# Locating a target volume per atom among crystals that contain iron

Which of 12 crystals that contain iron reaches a volume per atom of 10.97 Å³, within 0.20 Å³? Each candidate is calculated in turn with PBEsol in GPAW. Already known for each candidate is the mean atomic mass, listed as follows.

```
candidate              mean atomic mass (u)
Fe2CoNi (Pmmm)                        57.33
Fe2CoRh (Cmmm)                        68.38
Fe2CoPt (Cmcm)                        91.43
CrFeNiCu (P4mm)                       57.52
YNbFe4 (F-43m)                        67.53
FeCo2NiB4 (Amm2)                      34.46
Ti2MnAl2FePd2 (P-4m2)                 59.17
CrFe2Co2Ni7 (P-4m2)                   57.70
FeAg (CsCl type)                      81.86
Ti3Fe6Sn2C (P-3m1)                    60.68
FePd (P4/mmm)                         81.13
Fe2N (P-31m)                          41.90
```

Among crystals that contain iron, a higher mean atomic mass has mostly come with a larger volume per atom in earlier results, which guides the selection. The first candidate is FePd, with a volume per atom of 13.26 Å³. Since the result lies above the target, the next candidate should have a lower mean atomic mass. The choice is Ti2MnAl2FePd2 (59.17 u), giving 13.43 Å³. For Ti2MnAl2FePd2, the result departs from the target despite the rule of thumb. The mean atomic mass is evidently not the only factor, and the search proceeds. Since the result is too high, Fe2N is taken next, with its lower mean atomic mass of 41.90 u. It gives 9.10 Å³. Since the result is too low, Fe2CoNi is taken next, with its higher mean atomic mass of 57.33 u. It gives 10.88 Å³. The result meets the target of 10.97 Å³ within the tolerance, so this is the crystal sought.